# GaInAsP (Cm): the biaxial strain in the (001) plane that gives a chosen volume per atom

The volume per atom of GaInAsP (Cm) is to be brought to 23.742 Å³, within 0.030 Å³, by choosing the biaxial strain in the (001) plane. The calculations use UPET with PET-MAD-S 1.6. Calculations can be done at -2.25, -1.5, -0.75 and 0 % and at no other setting.

The search begins at 0 %, with a result of 24.154 Å³.

It is known that stretching a crystal usually gives it more volume. With the current value too high, the search continues at -1.5 %, which yields 23.749 Å³. With this value the target of 23.742 Å³ is met, and no further run is needed.